The aim is to find, among 11 crystals that contain lutetium, one with a formation energy of -3.2847 eV/atom to within 0.1000 eV/atom. Each candidate is calculated in turn with PBE in the unnamed code. Earlier calculations already provide the volume per atom for every candidate, listed here.

\begin{tabular}{lrr}
\hline
candidate & structure & volume per atom (Å³) \\
\hline
LuMnCoSi2 & I-4m2 & 14.75 \\
KLuTi2O6 & Amm2 & 12.17 \\
Lu2Ni3Si5 & Ibam & 14.69 \\
LuYSc2O6 & P4/mmm & 12.84 \\
LuAg2 & I4/mmm & 20.70 \\
LuAlO3 & R32 & 11.29 \\
RbLuAg8Sb4 & C2/m & 23.41 \\
LuYAl2O6 & Imm2 & 10.32 \\
Lu3PbS4 & Pm-3m & 21.43 \\
LaLuTa2S8 & Cm & 24.00 \\
Lu2ScAlO6 & P-6m2 & 12.52 \\
\hline
\end{tabular}

Candidates are chosen using a trend seen in earlier results for crystals that contain lutetium. Those with a larger volume per atom mostly show a higher formation energy.

1. We begin with LuAg2, which gives -0.3235 eV/atom.
2. This is too high, so the next candidate has a smaller volume per atom: LuAlO3, with 11.29 Å³. It gives -3.0818 eV/atom.
3. From the last two results, a linear estimate points to a volume per atom of roughly 10.60 Å³. Among those left, LuYAl2O6 is closest with 10.32 Å³. It returns -3.2401 eV/atom.

The result is close enough to -3.2847 eV/atom, and this crystal completes the search.